Goal: find the pressure at which CsPbI3 (cubic perovskite) has a minimum direct gap of 1.18 eV, within 0.03 eV. We use PBEsol calculations in VASP. Values are available at 0, 1, 2 and 4 GPa. Other settings have no entries.

The first run, at 1 GPa, gives 1.02 eV. Too low. A single run gives no direction, so we try 2 GPa. The result is 0.86 eV. A linear estimate places the target at about 0.0 GPa. So the next run is at 0 GPa, which gives 1.20 eV. This is close enough to 1.18 eV. The search is complete.